Which of 13 films that contain gallium has a work function of 3.89 eV within 0.06 eV? Candidates calculated in turn with PBEsol using VASP 6.6.1.

From earlier calculations, mean nearest-neighbour distance is already available for each candidate:

\begin{tabular}{lrrr}
\hline
candidate & crystal structure & film & mean nearest-neighbour distance (Å) \\
\hline
BaGaAg2(11-20) & R-3m & 9.1 Å & 2.834 \\
La2MnGa6(111) & Fm-3m & 5.1 Å & 2.613 \\
ScTaAlGa(110) & – & 7 Å, Al at the surface & 2.720 \\
MnGaNi2(100) & I4/mmm & 3.7 Å & 2.409 \\
NaLiGaPTe(110) & – & 10 Å, Na at the surface & 2.524 \\
GaIn2(010) & Fmmm & 9.5 Å & 3.022 \\
GaMo4S8(001) & F-43m & 4.8 Å & 2.300 \\
Li2GaIr(110) & F-43m & 10.5 Å & 2.504 \\
GaNi6Si(111) & – & 8 Å, Si at the surface & 2.425 \\
Al2Ga3N5(110) & – & 8 Å, Al at the surface & 1.990 \\
GaN(110) & – & 8 Å, Ga at the surface & 2.034 \\
Ti2GaSeS2(100) & C2 & 10.6 Å & 2.424 \\
GaFe3(0001) & P6\_3/mmc & 8.2 Å & 2.469 \\
\hline
\end{tabular}

Guide for the search: in earlier results for films that contain gallium, work function mostly falls as mean nearest-neighbour distance rises, a larger mean nearest-neighbour distance going with a smaller work function.

The first candidate, MnGaNi2(100), gives 4.38 eV. Too high, so the search moves to a larger mean nearest-neighbour distance. NaLiGaPTe(110), with 2.524 Å, gives 2.56 eV. A line through the last two points gives mean nearest-neighbour distance near 2.440 Å. GaNi6Si(111), at 2.425 Å, is nearest. Result 4.95 eV. Estimate by straight line: mean nearest-neighbour distance ≈ 2.469 Å. Next GaFe3(0001) (2.469 Å): 4.96 eV. Away from the target with GaFe3(0001), contrary to what mean nearest-neighbour distance suggested. Continuing the search. Because the last result is too high, we move to Li2GaIr(110), whose mean nearest-neighbour distance of 2.504 Å is larger. The calculation yields 3.90 eV. This is the crystal sought. Search closed.